# Adjusting the biaxial strain in the (001) plane to obtain a target density for NiPd2PtGe4 (Pm)

To locate the biaxial strain in the (001) plane giving a density of 9.95 g/cm³ (within 0.01 g/cm³) for NiPd2PtGe4 (Pm), a series of PET-OMat-S calculations was run in UPET 0.3.1. The grid of settings comprised -2.25, -1.5, -0.75 and 0 % only.

The search began at 0 %, where the value was 9.82 g/cm³. The value obtained so far was too low. Since stretching a crystal usually lowers its density, the next run used −0.75 %, which gave 9.88 g/cm³. According to a linear estimate based on the last two runs, the target lay at about −1.62 %. The next run was therefore made at −1.5 %, giving 9.93 g/cm³. The value had moved towards the target without reaching it, so the search continued in the same direction at −2.25 %, giving 9.98 g/cm³. The settings −2.25 % and −1.5 % are neighbours, and the target of 9.95 g/cm³ lay between their results. Neither result fell within the tolerance, so the search ended without a match. The closest was −1.5 % at 9.93 g/cm³. A linear estimate between the two put the target near −1.80 %.

All runs described above are listed in the table below in the order in which they were performed.

```
strain (%),density (g/cm³)
0,9.82
-0.75,9.88
-1.5,9.93
-2.25,9.98
```